Finding the share of Si replaced by Sn that gives Si5Ge3 (Cm) a chosen lattice parameter a

At which share of Si replaced by Sn does the lattice parameter a of Si5Ge3 (Cm) reach 13.891 Å, within 0.080 Å? This section answers the question with PBEsol calculations in VASP. You may choose only among 0, 40, 60, 80 and 100 %, since no other settings can be run.

We start at 40 %. This gives 13.587 Å.

The result lies too low. One point alone does not show the trend, so we add a run at 60 %, which yields 13.915 Å.

This meets the tolerance, and the search finishes.